Target: a minimum direct gap of 2.1 eV, within 0.1 eV. Candidates: 12 crystals that contain rubidium. Each is calculated in turn with rSCAN in GPAW. Atomic positions and cells were first relaxed with r2SCAN. The mean atomic mass of each candidate is already known:

```
candidate,structure,mean atomic mass (u)
RbKSe3,Cmc2_1,72
CsRbPdIBr5,Imm2,95
Rb2PbCl6,Fm-3m,66
RbAgO,I4/mmm,70
CsRbPdBr5Cl,Imm2,84
RbKS3,Cmc2_1,44
Rb2SnCl6,Fm-3m,56
Rb2Ni3S4,Fmmm,53
RbKTe3,Cmc2_1,101
Rb2PtCl6,Fm-3m,64
Rb6SbPTe8,Amm2,105
RbMgSb,P4/nmm,77
```

In earlier results for crystals that contain rubidium, mean atomic mass and minimum direct gap mostly move in opposite directions. A candidate with a higher mean atomic mass is therefore expected to have a smaller minimum direct gap.

Starting with RbMgSb gives 1.5 eV.

Below the target. Rb2PtCl6 has a lower mean atomic mass, 64 u, and gives 2.1 eV.

This is the crystal that was looked for, so the search ends.